### Matching a wanted density for WMoSi3Ge (P4mm) by adjusting the biaxial strain in the (001) plane

Target: a density of 9.02 g/cm³ for WMoSi3Ge (P4mm), give or take 0.03 g/cm³. The setting to find is the biaxial strain in the (001) plane. Calculations are done with r2SCAN in VASP. The available settings are -2, -1, 0, +1 and +2 %. There are no runs at any other setting.

Starting point: 0 %, which gives 8.75 g/cm³. We know that stretching a crystal usually lowers its density. With the current value too low, that points to -2 %, and the run there gives 9.03 g/cm³. This lies within the tolerance of the target, and the search is done. Exactly 9.02 g/cm³ lies at about -1.93 %, interpolated between runs.